## Matching a required formation energy among crystals that contain tellurium

Of 16 crystals that contain tellurium, one is sought whose formation energy comes to -0.396 eV/atom, within 0.030 eV/atom. Each candidate is calculated in turn with PET-OMAD-S in UPET 0.3.1.

The table lists the known mean atomic mass of every candidate.

```
candidate             mean atomic mass (u)
Pb2TeSe (R-3m)                      155.24
Cd2Hg2Te3Se (R3m)                   135.97
SnPb6Te6Se (R3m)                    157.61
Ge3SnTe4 (P4/mmm)                   105.88
KAlTe2 (I4/mcm)                      80.32
ZnSnTe2 (I4/mcm)                    109.82
NbSbTe4 (Cmmm)                      120.84
Cd4TeSeS2 (Pm)                       90.04
HgTe (wurtzite)                     164.09
MgCdTe2 (I-42d)                      97.98
ZnCd2Te3 (Pm)                       112.17
Ge3TeSe2 (Immm)                      83.91
Mg2ZnCd2Te5 (R3m)                    97.68
MgZnCd4Te4Se2 (P3m1)                100.64
Zn4Te2SeS (P3m1)                     78.47
MgTe (rock salt)                     75.95
```

Among crystals that contain tellurium, a higher mean atomic mass has mostly gone with a higher formation energy in earlier results, and the search uses this as a guide.

The calculation for MgZnCd4Te4Se2 comes first and yields -0.532 eV/atom. Since the value lies below the target, ZnCd2Te3 is chosen next for its higher mean atomic mass of 112.17 u. It yields -0.379 eV/atom. This is the crystal that was looked for, and the search stops here.